Our task is to find, among 10 crystals that contain indium, a crystal whose effective electron mass is 0.124 mₑ, within 0.010 mₑ. Each candidate is calculated in turn with PBE, using GPAW 26.7.0. The band gap of each candidate is known from earlier calculations and is listed below.

| candidate | structure | band gap (eV) |
|---|---|---|
| Al3InN4 | Pm | 2.0 |
| Sc3InO6 | R3 | 3.9 |
| GaInCdSe4 | I-4 | 1.1 |
| Al3InO6 | Pc | 3.3 |
| AlInAg2O4 | P1 | 0.8 |
| AlInBAs2P | C222_1 | 0.5 |
| In2CdS4 | spinel | 1.1 |
| In2HgSe4 | I-4 | 0.6 |
| Al3In5O12 | P1 | 1.7 |
| Al3InO6 | R3 | 3.5 |

We let earlier results for crystals that contain indium guide the choice. In those, a larger band gap mostly came with a larger effective electron mass.

The search opens with Al3In5O12. Its effective electron mass is 0.216 mₑ.

Since we are above the target, we choose a crystal with a smaller band gap. GaInCdSe4, at 1.1 eV, gives 0.123 mₑ.

This value is within the tolerance, so this crystal is the one we wanted.